### Search over biaxial strain in the (0001) plane for a target volume per atom in Cd5Se2S3 (R3m)

Calculations with Stillinger-Weber in LAMMPS serve to locate the biaxial strain in the (0001) plane at which Cd5Se2S3 (R3m) reaches a volume per atom of 27.101 Å³, within 0.060 Å³. Runs are possible at 0, +1, +2 and +3 % only, so the answer has to be one of these settings.

Starting at 0 %, the calculation gives 25.947 Å³. With the value too low, the choice of the next setting follows from the fact that stretching a crystal usually gives it more volume. It is +1 %, with a result of 26.328 Å³. The last two runs, joined by a straight line, point to about +3.0 %. The run is made at +3 %, the nearest available setting, with a result of 27.086 Å³. With this value inside the tolerance, the search stops after three runs.